### Search over pressure for a target band gap of WO3 (ReO3 type)

The question addressed is at which pressure the band gap of WO3 (ReO3 type) reaches 1.732 eV, within 0.007 eV. This is answered by HSE06 calculations in VASP. The runs are limited to 0, 5, 10 and 20 GPa, and no other settings can be calculated.

A first run was made at 0 GPa, giving 1.694 eV.

The first run was made at an end of the available range, and the value obtained was too low. Only settings on one side therefore remain, and 5 GPa is used next. A value of 1.731 eV is obtained.

As the target is reached within the tolerance, the search is stopped. Two runs were made in all.